I look for the biaxial strain in the (0001) plane at which the volume per atom of SiGe2Sn (R-3m) comes to 25.41 Å³, within 0.04 Å³, using MACE-MPA-0 in MACE. I could only run the calculations at 0, +0.75, +1.5 and +2.25 %.

My first run is at 0 % and yields 25.18 Å³. The last result was too low. Since stretching a crystal usually gives it more volume, the target lies toward +0.75 %, and that run gave 25.43 Å³. This result is within the tolerance, which ends the search after two runs. By interpolation between the runs, the value would be exactly 25.41 Å³ at about +0.690 %.